### Finding the pressure that gives MgAg (CsCl type) a chosen volume per atom

At which pressure does the volume per atom of MgAg (CsCl type) come to 17.45 Å³, within 0.10 Å³? This is answered with SCAN in VASP. Runs are available only at 0, 4, 8, 12 and 16 GPa.

The first run, at 8 GPa, gives 16.11 Å³. The next run uses 0 GPa and gives 17.51 Å³. This choice follows from the last result, which was too low, and from the fact that pressure lowers the volume per atom. That is within the tolerance, so no further run is needed.